**Locating the biaxial strain in the (0001) plane at which Zn2SiSnO6 (R3) attains a given in-plane stress**

The aim here is to find the biaxial strain in the (0001) plane for which Zn2SiSnO6 (R3) has an in-plane stress of -4.9 GPa, within 0.9 GPa, using MACE-MPA-0 calculations in MACE. Runs are limited to -2.4, -1.2, +1.2 and +2.4 %, and no intermediate settings are available.

Starting at +1.2 %, we obtain 4.4 GPa. So far the value is too high. It is known that more stretching needs more tensile stress. The search therefore moves to -1.2 %, which gives -4.8 GPa. The result is within the tolerance of the target value, so no further runs are needed.